Target volume per atom: a search over crystals that contain tellurium

The aim is to find, among 13 crystals that contain tellurium, one with a volume per atom of 26.7 Å³ (tolerance 0.3 Å³). Each candidate is calculated in turn with Stillinger-Weber in LAMMPS. The mean atomic mass is already known for all candidates:

```
candidate	mean atomic mass (u)
ZnCdTe2 (Cm)	108.25
ZnCdTeSe (Pmm2)	96.09
Zn2Cd4Te5S (P1)	104.20
Zn5HgTe3S3 (P3m1)	83.87
ZnCd2Te2Se (P3m1)	104.06
Cd4HgTeSe4 (Cm)	109.37
Hg4Te2SeS (Cm)	146.07
Zn2Cd3Te5 (Imm2)	110.60
HgZnTe2 (I-42d)	130.29
Zn5Te2SeS2 (C222_1)	72.52
ZnCd7Te8 (P3m1)	117.07
Cd3Te2Se (P31m)	111.90
Zn3Cd3Te5S (Cm)	100.29
```

For crystals that contain tellurium, earlier results mostly pair a higher mean atomic mass with a larger volume per atom, and this guides the search.

The search begins with Zn2Cd4Te5S, at 30.3 Å³. Too high. Next is Zn5HgTe3S3, with the lower mean atomic mass of 83.87 u, giving 25.0 Å³. From a straight line through the last two points, the mean atomic mass should be near 90.39 u. We choose ZnCdTeSe, with 96.09 u, and obtain 28.0 Å³. The search ends without a match. The results so far and the search rule put the wanted mean atomic mass between 83.87 u and 96.09 u, and no untried candidate falls in that range. The closest result was that of ZnCdTeSe, at 28.0 Å³.